### Determination of the pressure at which Zn2CdHg3O6 (P3m1) attains a target density

The pressure at which the density of Zn2CdHg3O6 (P3m1) reaches 9.6 g/cm³, within 0.1 g/cm³, was sought by calculations at the PBEsol level with Quantum ESPRESSO. The accessible settings are restricted to 0, 3, 6, 9 and 12 GPa, and no runs are possible at any other value.

The first run, at 6 GPa, gave 9.2 g/cm³. So far the result is too low. It is known that pressure raises the density. Accordingly, 12 GPa is chosen as the next setting, and 9.7 g/cm³ is obtained. The tolerance is met, and the search is concluded with two runs in total.